### Searching films that contain calcium for a chosen band gap

This part looks for a crystal among 13 films that contain calcium whose band gap is 3.96 eV, with a tolerance of 0.20 eV. Candidates are calculated one after the other with PBEsol, using the unnamed plane-wave code.

From previous calculations, the mean nearest-neighbour distance is known for all of the candidates. These values are collected in the table.

| candidate | crystal structure | film | mean nearest-neighbour distance (Å) |
|---|---|---|---|
| CaO2(010) | C2/c | 5.3 Å | 1.7385 |
| CaGa2(10-10) | P6_3/mmc | 11.5 Å | 2.7922 |
| CaLi2SiO4(100) | I-42m | 10.0 Å | 1.7907 |
| Sr2Ca2Bi2O(100) | Imm2 | 9.6 Å | 2.6942 |
| CaLi2(10-10) | P6_3/mmc | 10.6 Å | 3.1705 |
| CaSnO3(10-11) | R-3 | 9.1 Å | 2.0608 |
| Ca3V3S2O7(100) | – | 8 Å, S at the surface | 1.9792 |
| CaGaIn(10-10) | – | 8 Å, In at the surface | 2.9009 |
| CaLi4Y(10-10) | – | 11 Å, Y at the surface | 3.1251 |
| Sr4Ca6S5F10(11-20) | – | 10 Å, Sr at the surface | 2.4253 |
| CaZrS3(010) | Pnma | 5.5 Å | 2.4529 |
| SrCa2F6(10-10) | P-3m1 | 10.2 Å | 2.2645 |
| CaWO4(101) | I4_1/a | 14.2 Å | 1.8818 |

Earlier results for films that contain calcium show that those with a larger mean nearest-neighbour distance mostly have a lower value of the band gap. This was used to guide the choice of candidates.

For the first candidate, CaZrS3(010), the calculated band gap is 1.70 eV. The result lies below the target, so CaLi2SiO4(100) is tried next, as its mean nearest-neighbour distance is smaller (1.7907 Å). It gives 3.94 eV. This is within the tolerance of the target, so this crystal is the one that was looked for.